## Finding the biaxial strain in the (0001) plane that gives InAgO2 (R-3m) a chosen bulk modulus

At which biaxial strain in the (0001) plane does the bulk modulus of InAgO2 (R-3m) reach 122.13 GPa, within 0.60 GPa? Calculations with PBEsol in Quantum ESPRESSO answer this. A run can be set up at -1, -0.5, 0, +0.5 and +1 %, but not at any other setting.

At 0 %, the first value is 124.93 GPa. The value lies above the target. Since the direction is not yet known, a second run follows at +1 %. It gives 118.66 GPa.

By a linear estimate from the last two runs, the target lies at about +0.45 %. The next run uses the nearest setting, +0.5 %, and gives 121.80 GPa. That meets the target within the tolerance, so the search finishes with three runs.